### Search for the strain along [001] under uniaxial stress that gives Al3In2As3P2 (Cm) a target minimum direct gap

The strain along [001] under uniaxial stress is to be found at which Al3In2As3P2 (Cm) has a minimum direct gap of 0.883 eV, within 0.010 eV. Calculations are done with PBE+D3(BJ) in CP2K. A separate PBE relaxation preceded these calculations. No settings other than 0, +0.8, +1.6 and +2.4 % are available for runs.

A first run at 0 % gives 1.069 eV. An extreme setting was used first and produced a result above the target. Only one side of the range is left to search. +0.8 % gave 1.011 eV. The last two runs, joined by a straight line, point to about +2.57 %. At +2.4 %, the nearest available, 0.878 eV is obtained. The target is reached within the tolerance, and the search is stopped.

For reference, the runs are tabulated below in the order in which they were made.

| strain (%) | minimum direct gap (eV) |
|---|---|
| 0 | 1.069 |
| 0.8 | 1.011 |
| 2.4 | 0.878 |